### Biaxial strain in the (001) plane needed for a chosen density in NbCrS4 (Cmmm)

This search uses PBEsol in VASP 6.6.1 to find out at which biaxial strain in the (001) plane the density of NbCrS4 (Cmmm) comes to 4.20 g/cm³, within 0.01 g/cm³. The available settings are limited to -2.25, -1.5, -0.75 and 0 %.

The search opens with a run at −2.25 %. The result is 4.24 g/cm³. The value so far is too high. Since stretching a crystal usually lowers its density, the next run uses −0.75 %, which gives 4.17 g/cm³. The last two runs, joined by a straight line, suggest about −1.39 %. At −1.5 %, the nearest setting on offer, the result is 4.20 g/cm³. This result is within tolerance, and the search is done.

Here are all the runs from above, in the order they were carried out.

```
strain (%)  density (g/cm³)
−2.25                  4.24
−0.75                  4.17
−1.5                   4.20
```